The biaxial strain in the (100) plane at which TiWO5 (Amm2) reaches a desired mean nearest-neighbour distance

This search asks which biaxial strain in the (100) plane gives TiWO5 (Amm2) a mean nearest-neighbour distance of 1.85 Å, to within 0.01 Å. Each step is a PBE calculation in VASP 6.6.1. Only the settings -4.5, -3, -1.5 and 0 % are available for calculation.

A first calculation at 0 % yields 1.90 Å. The value so far is too high. Since stretching a crystal usually moves its atoms apart, the next run moves to -3 %, which gives 1.87 Å. Drawing a straight line through the two latest points puts the target near -5.0 %. At -4.5 %, the nearest setting we can use, the value is 1.85 Å. The value falls inside the tolerance around the target, which ends the search after three runs.